Finding the pressure that gives AlNi (CsCl type) a desired lattice parameter a

We want to find the pressure at which AlNi (CsCl type) has a lattice parameter a of 2.827 Å, to within 0.003 Å, using SCAN calculations in VASP 6.6.1. Calculations are available only at the following settings: 0, 4, 8 and 12 GPa.

At 0 GPa, the first run gives 2.847 Å.

The value so far is too high. Since pressure usually shortens the lattice parameters, the next setting to try is 8 GPa, which gives 2.811 Å.

The last two runs, joined by a straight line, suggest about 4.4 GPa. We therefore try 4 GPa, the nearest available setting, which gives 2.828 Å.

Since this agrees with 2.827 Å within the tolerance, the search is complete after three runs.